Tuning the transverse strain of Al2GaInSb3As (Pm) by varying the strain along [010] under uniaxial stress

At which strain along [010] under uniaxial stress does the transverse strain of Al2GaInSb3As (Pm) come to 0.5 %, within 0.1 %? This is found out here by a series of calculations with r2SCAN, carried out in VASP. It should be kept in mind that runs are possible at -2, -1, +1 and +2 % and at no other settings.

The search is started at +1 %, where -0.2 % is obtained. So far the result is too low. It is known that a crystal that is stretched in one direction usually shrinks across it. Accordingly, -1 % is tried next, and 0.2 % is obtained.

From the last two runs, a straight line gives about -2.5 % for the target. The closest available setting, -2 %, is chosen, and 0.5 % is found. This is within the tolerance, so the search is complete.